At which thickness of a hydrogen-capped film with (10-10) faces does the minimum direct gap of SnC (wurtzite) come to 2.53 eV, within 0.04 eV? Calculations with PW91 in SIESTA are used to answer this. Before the present calculations, each structure was relaxed with PBEsol. No runs can be made at settings other than 6.1, 9.2, 12.3 and 15.4 Å.

At 9.2 Å, the first calculation gives 2.14 eV. The value is too low. A single run gives no direction, so a second run follows at 12.3 Å, giving 1.89 eV. Reversing direction, the next run is at 6.1 Å and yields 2.53 eV. This meets the target: at 6.1 Å, the result is 2.53 eV, after three runs in total.

The table below lists all runs described above in the order they were performed.

```json
[
  {"thickness (Å)": 9.2, "minimum direct gap (eV)": 2.14},
  {"thickness (Å)": 12.3, "minimum direct gap (eV)": 1.89},
  {"thickness (Å)": 6.1, "minimum direct gap (eV)": 2.53}
]
```